Screening crystals that contain silicon for a target band gap

To find a band gap of 2.085 eV within 0.200 eV among 11 crystals that contain silicon, candidates are calculated one at a time with PBEsol in the unnamed code. The mean nearest-neighbour distance of each candidate, known from earlier calculations, is listed below.

| candidate | structure | mean nearest-neighbour distance (Å) |
|---|---|---|
| SiO2 | I-42d | 1.619 |
| SiC | P6_3mc | 1.885 |
| Ni6SiGe2 | P-62m | 2.327 |
| ZnSiSb2 | I-42d | 2.595 |
| Zn2Si2Sb3As | C2 | 2.478 |
| TaMoSi2Ge2 | Amm2 | 2.667 |
| NdSiO | R-3m | 2.324 |
| Zn2Si2SbAs3 | C2 | 2.410 |
| SiPbO3 | cubic perovskite | 2.006 |
| SiO2 | rutile | 1.766 |
| ThOsSi3 | I4mm | 2.502 |

Since earlier results for crystals that contain silicon show that a larger mean nearest-neighbour distance mostly goes with a smaller band gap, the choice follows this trend. We start with ThOsSi3, whose band gap comes out as 0.000 eV. Too low. The next candidate has a smaller mean nearest-neighbour distance: NdSiO, at 2.324 Å, gives 0.000 eV. A smaller mean nearest-neighbour distance should raise the result, so SiPbO3 (2.006 Å) is calculated next, giving 1.567 eV. From the last two results, a straight line suggests a mean nearest-neighbour distance of about 1.901 Å. SiC, with 1.885 Å, is nearest among the rest and gives 2.117 eV. After four runs, SiC meets the target with 2.117 eV.